For Zn5CdSe3S3 (Cm), I searched for the share of S replaced by Te that sets its mean nearest-neighbour distance to 2.459 Å, within 0.010 Å, using LDA in VASP 6.6.1. I could only run the calculations at 0, 33.3, 66.7 and 100 %, so the answer has to come from those settings.

I began with 66.7 %, which gives 2.428 Å. That is too low, and one run does not tell me which way to go, so I tried 0 % next. It gives 2.356 Å. Fitting a straight line to the last two runs points to about 95 %. The nearest setting, 100 %, gives 2.480 Å. Here the search comes up empty. The results for 66.7 % and 100 %, two neighbouring settings, lie on either side of the target of 2.459 Å, but both fall outside the tolerance. 100 % is the closer, giving 2.480 Å, and a straight line between the two reaches the target near 87 %.